Task: set the biaxial strain in the (0001) plane so that the minimum direct gap of GaAlN2 (P3m1) is 4.42 eV, within 0.02 eV. Method: B3LYP. Program: the unnamed code. Before these calculations, the structures had been relaxed with PBEsol. The choice of setting is limited to -3, -1.5, 0, +1.5 and +3 %.

Start at 0 %. The run gives 4.51 eV.

The value is too high. One run does not show the direction. A second run at +1.5 % gives 4.41 eV.

The target 4.42 eV is met within the tolerance. The search ends here.